# Screening of crystals that contain antimony for a target effective electron mass

The 10 candidates are crystals that contain antimony, and the aim is an effective electron mass of 0.9 mₑ within 0.1 mₑ. Calculations use PBE in VASP 6.6.1, one candidate per run. A separate PBEsol relaxation preceded these calculations.

Earlier calculations give the following values of band gap for the candidates.

```
candidate   structure  band gap (eV)
AlIn2SbP2        Imm2          0.360
Sr4Sb2O        I4/mmm          0.902
Ca4BiSbO         I4mm          0.829
NbSb3O10           Cm          1.321
NbSn2SbO6        Amm2          1.200
NaSbF6          Fm-3m          4.985
LiCr4SbO8       I-4m2          0.982
Rb2CuSbCl6      P-3m1          1.872
TaAl2SbO8          Cm          2.922
Al6Sb3As2P         Pm          0.596
```

Previous results for crystals that contain antimony indicate that a larger band gap mostly comes with a larger effective electron mass. Candidates were chosen with this in mind.

For NbSn2SbO6, taken first, the effective electron mass is 0.4 mₑ. To bring the result up, TaAl2SbO8 is calculated next, with a larger band gap of 2.922 eV. It gives 0.6 mₑ. Since the last value falls short of the target, a candidate with a larger band gap is chosen. NaSbF6 (4.985 eV) gives 0.9 mₑ. This crystal meets the target. The search was completed in three runs.